A crystal with a given density among crystals of the CdI2 type that contain tellurium

Among 10 crystals of the CdI2 type that contain tellurium, one with a density of 7.605 g/cm³ (tolerance 0.070 g/cm³) is sought. Each candidate is calculated in turn with rev-vdW-DF2 in VASP.

The mean atomic mass, already known, is listed for each candidate:

| candidate | mean atomic mass (u) |
|---|---|
| ZrTe2 | 115 |
| MoTe2 | 117 |
| FeTe2 | 104 |
| CoTe2 | 105 |
| Te2C | 89 |
| RhTe2 | 119 |
| IrTe2 | 149 |
| SiTe2 | 94 |
| HfTe2 | 145 |
| SbTe2 | 126 |

For crystals of the CdI2 type that contain tellurium, earlier results link a higher mean atomic mass mostly to a higher density. The next candidate is picked accordingly.

First: RhTe2, giving 8.209 g/cm³. Too high. Next is CoTe2, whose mean atomic mass is lower (105 u). Result: 7.753 g/cm³. A linear estimate places the target near a mean atomic mass of 100 u. Of the remaining candidates, FeTe2 (104 u) is closest and yields 7.545 g/cm³. This matches 7.605 g/cm³ within the tolerance, so this crystal is the one looked for.